Calculations with r2SCAN+D3(BJ) in the unnamed plane-wave code were run on one candidate at a time to find which of 10 crystals that contain zirconium had a mean nearest-neighbour distance of 2.889 Å, within 0.030 Å. Each candidate is listed below with its mean atomic mass, which was known before the search.

\begin{tabular}{lrr}
\hline
candidate & structure & mean atomic mass (u) \\
\hline
ZrHf2WO8 & P-4m2 & 63.3 \\
ZrTiSe4 & P2/m & 75.8 \\
ZrSe2 & R-3m & 83.1 \\
ZrSeS & P2/m & 67.4 \\
ZrS2 & R-3m & 51.8 \\
Ba2ZrPdO6 & Fm-3m & 56.8 \\
ZrTe2 & R-3m & 115.5 \\
ZrTeSe & P-3m1 & 99.3 \\
NaYZr2O6 & Amm2 & 39.0 \\
Zr2Hf3Se7S3 & P3m1 & 91.1 \\
\hline
\end{tabular}

Earlier results for crystals that contain zirconium showed that those with a higher mean atomic mass mostly had a larger mean nearest-neighbour distance. This guided the choice of candidates. For the first candidate, ZrTeSe, the calculated mean nearest-neighbour distance was 2.777 Å. Since the last result fell short of the target, ZrTe2 was tried next, as its mean atomic mass of 115.5 u was higher. It gave 2.901 Å. This crystal met the tolerance, and the search ended with it. In total, two runs were made.